## Finding the pressure that gives Al3NiCu (P3m1) its target density

Task for Al3NiCu (P3m1): tune the pressure until the density hits 5.00 g/cm³, within 0.02 g/cm³. All runs use PBEsol in GPAW. The setup allows runs at 0, 2.5, 5 and 10 GPa and at no other settings.

At 0 GPa the calculation returns 4.81 g/cm³.

The value so far is too low. Since pressure raises the density, the next run moves to 2.5 GPa, which gives 4.90 g/cm³.

A straight line through the last two runs reaches the target at about 5.3 GPa. The nearest available setting is 5 GPa, and it gives 4.99 g/cm³.

That lies close enough to 5.00 g/cm³, and the search ends after three runs.

Here are the runs from this entry, in the order they ran.

| pressure (GPa) | density (g/cm³) |
|---|---|
| 0 | 4.81 |
| 2.5 | 4.90 |
| 5 | 4.99 |